At which share of Nb replaced by Ta does the Young's modulus of Nb4CN (P2_1/m) come to 276.2 GPa, within 1.0 GPa? This was determined from PET-OMat-S calculations performed in UPET 0.3.1. Runs are available at 12.5, 62.5, 87.5 and 100 % and at no other settings.

An initial calculation at 62.5 % returned 262.3 GPa. The value is too low, and one point alone does not indicate the direction of the trend. A second run at 12.5 % gave 234.3 GPa. From a linear estimate through the last two runs, the target should be reached at roughly 87 %. At 87.5 %, the closest accessible setting, the value was 274.4 GPa. Since the step did not go far enough, the next point was taken beyond it, at 100 %, giving 276.9 GPa. With this value inside the tolerance, the search was concluded. Interpolating the results, a value of exactly 276.2 GPa would be expected at approximately 96.5 %.